The biaxial strain in the (001) plane at which the volume per atom of SnSe (rock salt) reaches 27.787 Å³, within 0.100 Å³, was sought by calculations at the PET-OMat-S level with UPET. Runs are available at -2, -1, 0, +1 and +2 % only.

A first calculation was made at −2 %, yielding 26.779 Å³.
A value that is too low has been obtained up to this point. Since stretching a crystal usually gives it more volume, the setting 0 % is selected next, and the result is 27.773 Å³.
The target of 27.787 Å³ is thus met within the tolerance, and the search is ended after two runs.